Out of 17 crystals of space group R3m that contain selenium, we want one whose shear modulus comes to 12.7 GPa, with a tolerance of 0.7 GPa. The shear modulus is computed with PET-MAD-S 1.6 in UPET 0.3.1, one candidate after another.

For each candidate, the formation energy is known from previous calculations:

<table>
<tr><th>candidate</th><th>formation energy (eV/atom)</th></tr>
<tr><td>Be4CdSe2S3</td><td>-0.9750</td></tr>
<tr><td>Zr4SeS7</td><td>-1.7930</td></tr>
<tr><td>Mg3PbTe2Se2</td><td>-1.0266</td></tr>
<tr><td>TlBiTeSe</td><td>-0.4514</td></tr>
<tr><td>Zn5Te4Se</td><td>-0.6338</td></tr>
<tr><td>Hf4SeS7</td><td>-1.7947</td></tr>
<tr><td>Zn2Cd2Te3Se</td><td>-0.6266</td></tr>
<tr><td>InCuSe2</td><td>-0.5064</td></tr>
<tr><td>Mg2Zn3SeS4</td><td>-1.2361</td></tr>
<tr><td>Zn3Cd2Se2S3</td><td>-0.8598</td></tr>
<tr><td>Zn4CdTeSe4</td><td>-0.7563</td></tr>
<tr><td>Pb5Te2Se2S</td><td>-0.6119</td></tr>
<tr><td>Cd2Sn2Se3S</td><td>-0.5374</td></tr>
<tr><td>Cd3HgTe3Se</td><td>-0.5129</td></tr>
<tr><td>GeBi2Te2Se2</td><td>-0.0028</td></tr>
<tr><td>NaAsTeSe</td><td>-0.4990</td></tr>
<tr><td>Hg5Se4S</td><td>-0.2475</td></tr>
</table>

Within crystals of space group R3m that contain selenium, earlier results link the two properties. Crystals with a higher formation energy mostly have a lower shear modulus, and we pick the next candidate with this in mind.

We start with Zn4CdTeSe4, which gives 24.2 GPa. The value is above the target, so we go to a higher formation energy. GeBi2Te2Se2, with -0.0028 eV/atom, gives 11.8 GPa. From a straight line through the last two results, the target should sit at a formation energy of about -0.0575 eV/atom. Hg5Se4S, with -0.2475 eV/atom, is the nearest remaining candidate and gives 12.5 GPa. Its value is close enough to 12.7 GPa, which makes it the crystal we wanted. The search took three runs.